### Matching the electron affinity of Si (diamond) to a target by changing the thickness of a hydrogen-capped film with (111) faces

Calculations with PBEsol in ABINIT are used to find at which thickness of a hydrogen-capped film with (111) faces the electron affinity of Si (diamond) comes to 3.86 eV, within 0.02 eV. Runs are possible only at 6.3, 9.4, 12.6 and 15.7 Å.

The search begins at 6.3 Å, which gives 3.56 eV.

The search started at an end of the range. That result is too low. The remaining settings all lie on one side. We run 12.6 Å next and obtain 3.85 eV.

The target is met within the tolerance, and the search is complete.